Finding the pressure that gives ReMoN2O2 (Pc) the wanted density

For ReMoN2O2 (Pc), the density should come to 9.52 g/cm³, within 0.01 g/cm³, and the task is to find the pressure that does this. Calculations are made with PBE in SIESTA 5.4.2. The setup allows runs at 0, 2, 4 and 6 GPa, with no settings in between or beyond these.

Starting at 4 GPa, the calculation gives 9.46 g/cm³. So far the result is too low. It is known that pressure raises the density. That points to 6 GPa as the next setting, and it gives 9.53 g/cm³. With this result inside the tolerance, the search is complete after two runs.